Searching point defects in crystals that contain nitrogen for one with the wanted defect formation energy

The question was which of 11 point defects in crystals that contain nitrogen has a defect formation energy of 2.69 eV, to within 0.30 eV. I calculated the defect formation energy for one candidate at a time with PBE in VASP.

Here are the outward shifts of the neighbours of the candidates, as known from previous calculations:

| candidate | crystal structure | defect | mean outward shift of neighbours (Å) |
|---|---|---|---|
| ScN | I4/mmm | Sc vacancy, −3% biaxial strain in the (001) plane, cell of 31 atoms | 0.111 |
| YSc2N3 | P2/m | N vacancy (site 2 of 4), cell of 23 atoms | 0.076 |
| Si4GeSnN8 | Pm | N vacancy (site 3 of 8), cell of 27 atoms | 0.035 |
| TaNbCN | R3m | C vacancy, cell of 27 atoms | −0.031 |
| ZrHfTiN3 | P3m1 | N vacancy (next to 3 Ti and 3 Zr), cell of 23 atoms | 0.069 |
| Hf5N5O2 | C2/m | Hf vacancy (next to 5 N and 1 O), cell of 35 atoms | 0.163 |
| Hf2CN | R-3m | N-on-C antisite, cell of 28 atoms | 0.017 |
| Al3Ga3As5N | Pmm2 | Ga vacancy (site 1 of 3), cell of 23 atoms | 0.052 |
| ZrTiCrN3 | P3m1 | Ti-on-Cr antisite, cell of 24 atoms | 0.021 |
| ZrHf3Nb2N6 | P3m1 | Nb vacancy (site 1 of 2), cell of 35 atoms | 0.019 |
| Al2GaAs2N | Imm2 | Al-on-Ga antisite, cell of 30 atoms | −0.113 |

I chose candidates with one trend in mind: in earlier results for point defects in crystals that contain nitrogen, those with a larger outward shift of the neighbours tend to have a higher defect formation energy. For the Nb vacancy in ZrHf3Nb2N6, the first candidate, the defect formation energy came out as 0.52 eV. The value falls short, which calls for a larger outward shift of the neighbours. The N vacancy in YSc2N3, with 0.076 Å, gave 3.10 eV. A linear estimate based on the last two runs points to an outward shift of the neighbours of about 0.067 Å, so I took the N vacancy in ZrHfTiN3, whose outward shift of the neighbours of 0.069 Å is the nearest remaining. It gave 2.81 eV. So this is the crystal in question, and the search ended after three runs.